The runs below seek the strain along [0001] under uniaxial stress at which Al4Pt3Ir (R3) has a volume per atom of 14.23 Å³, within 0.01 Å³. All of them were carried out with PBEsol in the unnamed plane-wave code. Calculations in this data set can be run only at -2, -1, 0, +1 and +2 %, and no intermediate settings are available.

Starting at 0 %, the value obtained is 14.32 Å³. The result up to here was too high. Given that stretching a crystal usually gives it more volume, the appropriate next setting was -2 %, and it gave 14.23 Å³. The result falls within the tolerance around the target 14.23 Å³, which ended the search after two runs.